The question is at which pressure the lattice parameter c of GaInN2 (P3m1) reaches 5.4421 Å, within 0.0030 Å. Calculations with r2SCAN in VASP are used to answer it. No settings other than 0, 2, 4, 6 and 8 GPa can be run.

At 2 GPa, the first calculation gives 5.4904 Å. Because pressure usually shortens the lattice parameters, the search can respond to a value that is too high in a definite way. It continues with 4 GPa. That run gives 5.4722 Å.

A straight line through the last two runs reaches the target at about 7.3 GPa. The nearest available setting is 8 GPa, which gives 5.4417 Å. This result is within the tolerance. No further run is needed.